This memo records a search among 15 films that contain phosphorus for an electron affinity of 4.83 eV within 0.04 eV, calculating one candidate at a time with HSE06@PBE in GPAW 26.7.0. The crystal structures were relaxed beforehand with a different method, PBE.

For each candidate, band gap is already available from earlier calculations:

| candidate | crystal structure | film | band gap (eV) |
|---|---|---|---|
| Al6SbAs4P(010) | Cm | 12.3 Å | 1.52 |
| In3SbP2(110) | – | 13 Å, Sb at the surface | 0.90 |
| Al2Ga2PN3(110) | Fmm2 | 7.2 Å | 1.23 |
| Ga4SbAsP2(100) | – | 8 Å, Sb at the surface | 2.00 |
| Al2Ga2AsP3(010) | Cm | 5.9 Å | 1.76 |
| Al4GaAsP4(010) | Cm | 5.9 Å | 1.15 |
| K2Pb2SbP(11-20) | P3m1 | 4.4 Å | 1.26 |
| Mg2PCl(11-20) | P3m1 | 5.9 Å | 1.89 |
| GaIn5P6(10-10) | P31m | 12.5 Å | 1.80 |
| Al3GaAs3P(010) | Cm | 8.0 Å | 1.86 |
| Al2InP3(100) | Cmc2_1 | 12.0 Å | 2.51 |
| Al2GaInP4(010) | Cm | 4.0 Å | 2.80 |
| Al5P4N(100) | Imm2 | 3.7 Å | 2.91 |
| Al2InAs2P(100) | Imm2 | 4.1 Å | 2.58 |
| Al3Ga3Sb3As2P(10-10) | P31m | 12.5 Å | 1.14 |

Within films that contain phosphorus, earlier results link a larger band gap to a smaller electron affinity in most cases. The selection relies on this. Al2Ga2AsP3(010) is calculated first. Its electron affinity is 4.30 eV. Since the value falls short of the target, Al4GaAsP4(010) is chosen next for its smaller band gap of 1.15 eV. Result: 4.83 eV. The target of 4.83 eV is met by this crystal, and the search stops here.